Finding the strain along [0001] under uniaxial stress at which GaInN2 (R3m) reaches a target minimum direct gap

Calculations with PW91 in SIESTA 5.4.2 are used to determine the strain along [0001] under uniaxial stress at which the minimum direct gap of GaInN2 (R3m) equals 0.357 eV, within a tolerance of 0.006 eV. The calculations use structures that had previously been relaxed with PBEsol. The setup permits calculations at -1, -0.5, 0, +0.5 and +1 %, and no other values can be chosen.

We begin at 0 % and obtain 0.330 eV. Too low so far. To find out which way the value moves, we try −1 % and obtain 0.383 eV. According to a straight line through the last two points, the target lies at roughly −0.51 %. At −0.5 %, the nearest available setting, the value is 0.357 eV. With this value the target of 0.357 eV is met within the tolerance, and the search is finished.